The goal is a minimum direct gap of 0.98 eV for WSeS (P-6m2), with a tolerance of 0.02 eV. We vary the biaxial strain in the (0001) plane and calculate each case with PBE+D3(BJ) in VASP 6.6.1. Not every setting can be computed. The runs are limited to -3, -2, -1 and 0 %.

Our first run is at -3 %. It yields 1.46 eV.

The first setting tried was the outermost one available. The value it produced was too high. Only one direction is left open. The next run uses -2 % and returns 1.31 eV.

From the last two points, a straight line predicts the target at roughly +0.2 %. At 0 %, the nearest available setting, we get 0.99 eV.

We are now within the tolerance, and the search is complete.